### Crystals of space group Imm2: which one has the wanted shear modulus

We look for a shear modulus of 33.7 GPa, within 3.0 GPa, among 15 crystals of space group Imm2. One crystal is calculated at a time. The method is SevenNet-0, and the program is SevenNet.

Previously calculated values of the volume per atom are shown below. Each row is one candidate.

```
candidate   volume per atom (Å³)
YInN2                      13.97
ZrHfRe2W2                  18.09
ScGaCu2O4                  12.28
HfSiGePbO8                 11.08
Ga2InSb3                   32.16
As3N5                      12.02
SiSn                       27.28
Ga3SbAsP                   24.37
Mg4Cd3O7                   14.18
Sc2Al2GaP5                 22.92
Al3SbAsP                   24.32
ZrNbCrN3                   10.90
Si7Sn3                     24.09
MgCo2O3                    12.25
In3SbAsP                   30.59
```

The choice of candidate relies on earlier results for crystals of space group Imm2. In those results, the shear modulus is mostly lower where the volume per atom is larger.

For Ga3SbAsP, the first candidate, the shear modulus is 22.0 GPa. This is too low. So a crystal with a smaller volume per atom is next: Sc2Al2GaP5, with 22.92 Å³. It gives 16.9 GPa. The result for Sc2Al2GaP5 moved away from the target, against the rule of thumb. So the volume per atom is not all that counts. The search goes on. Since the value is below the target, the next candidate has a smaller volume per atom: ZrHfRe2W2 at 18.09 Å³, giving 31.1 GPa. This crystal reaches 33.7 GPa within the tolerance. The search stops here.